**Tuning the volume per atom of SiGeSn2 (R3m) through the strain along [0001] under uniaxial stress**

We want the strain along [0001] under uniaxial stress at which SiGeSn2 (R3m) has a volume per atom of 27.489 Å³, give or take 0.020 Å³. To find it we run GFN1-xTB calculations with tblite. We're limited here, because the only settings available for a run are -3, -2, -1 and 0 %.

Our opening run at 0 % yields 27.770 Å³. What we have so far is too high. Physics helps here: stretching a crystal usually gives it more volume. Following that, the next setting is -2 %, and it gives 27.554 Å³.

The linear estimate from the last two runs is about -2.6 %. We take -3 %, as close as we can get, which gives 27.442 Å³. Here the search ends without a setting that works. The target of 27.489 Å³ lies between the results for -3 % and -2 %, which are neighbours among the available settings, but neither result is within the tolerance. The closer of the two is -3 %, with 27.442 Å³, and a straight line between the two results would reach the target at about -2.6 %.